We search 12 crystals of space group R3 for one with a minimum direct gap of 5.544 eV to within 0.200 eV. Candidates are calculated one after another using r2SCAN+rVV10 in VASP. Values of the volume per atom are already available for all candidates from earlier calculations and are summarized in the following table.

| candidate | volume per atom (Å³) |
|---|---|
| Mg2SiSnO6 | 9.844 |
| Zr3Ge3N8 | 12.636 |
| Mg2SiGeO6 | 9.178 |
| AlGa5N6 | 11.191 |
| Mn2P2Se3S3 | 21.832 |
| Sn3TeSe5 | 27.544 |
| Al5BN6 | 9.538 |
| Mg2ZrSiO6 | 9.817 |
| Ru4Si3Ge | 13.288 |
| Hf3Ge3N8 | 13.173 |
| LaYScAlO6 | 12.318 |
| Na2TaNbO6 | 11.898 |

For crystals of space group R3, earlier results indicate that the minimum direct gap is mostly smaller when the volume per atom is larger. The search makes use of this.

For Na2TaNbO6, the first candidate, the minimum direct gap comes out as 3.246 eV. This is too low, so a crystal with a smaller volume per atom comes next: Mg2SiGeO6, whose volume per atom is 9.178 Å³. It gives 5.677 eV. This crystal matches the target of 5.544 eV within the tolerance and is the one that was looked for.